At which biaxial strain in the (0001) plane does ScAuO2 (P6_3/mmc) have a minimum direct gap of 1.971 eV, within 0.004 eV? This is determined with PBEsol calculations in Quantum ESPRESSO 7.5. The available settings are limited to -1, -0.5, 0, +0.5 and +1 %. No other values can be run.

The first run, at +0.5 %, gives 1.950 eV. This is too low, and one run does not show which direction raises it. A second run at −0.5 % gives 1.908 eV. From a straight line through the last two points, the target lies near +1.00 %. At +1 %, the nearest setting, the result is 1.969 eV. That meets the target within the tolerance. The search stops here after three runs.

The following table summarizes each run in the sequence in which it was carried out.

```
strain (%)  minimum direct gap (eV)
0.5                           1.950
−0.5                          1.908
1                             1.969
```